On the strain along [11-20] under uniaxial stress required for a specified density in SiC (R3m)

This section seeks the strain along [11-20] under uniaxial stress for which SiC (R3m) attains a density of 3.26 g/cm³, allowing a deviation of 0.01 g/cm³. The density is calculated with r2SCAN using VASP. Runs were possible at -3, -1.5, 0, +1.5 and +3 % only, and the discussion below is confined to these settings.

Beginning at 0 %, the first run returns 3.22 g/cm³. At -1.5 %, the calculation gives 3.26 g/cm³. This setting was selected because the preceding value was too low and because stretching a crystal usually lowers its density. The result at -1.5 %, 3.26 g/cm³, lies within the tolerance of the target, so that two runs suffice.